Tuning the volume per atom of SnPb2SeS2 (P3m1) through the biaxial strain in the (0001) plane

To find the biaxial strain in the (0001) plane at which SnPb2SeS2 (P3m1) attains a volume per atom of 26.967 Å³, within 0.020 Å³, we performed a series of PET-MAD-S 1.6 calculations with UPET. Since runs are possible only at -0.5, 0, +0.5 and +1 %, the answer is restricted to these values.

Starting at 0 %, we obtain 27.029 Å³. It is known that stretching a crystal usually gives it more volume. As the current result was too high, this pointed to -0.5 % as the next setting, and the run there gave 26.915 Å³. The search closed without success. Of the two adjacent settings -0.5 % and 0 %, whose results enclose the target of 26.967 Å³, -0.5 % comes nearer with 26.915 Å³, but still lies outside the tolerance, as does the other. Interpolating linearly between them gives about -0.27 % for the target.